Goal: a uniaxial stress of -0.3 GPa for CsSnI2Br (P4/mmm), within 0.1 GPa, by adjusting the strain along [100] under uniaxial stress. Calculations: PET-MAD-S 1.6, UPET. Runs are possible at -1.5, -0.75, +0.75 and +1.5 % and at no other settings.

The first run, at -1.5 %, gives -0.6 GPa. The result so far is too low. Since more stretching needs more tensile stress, I moved to -0.75 %, which gives -0.3 GPa. This lies within the tolerance, which ends the search after two runs.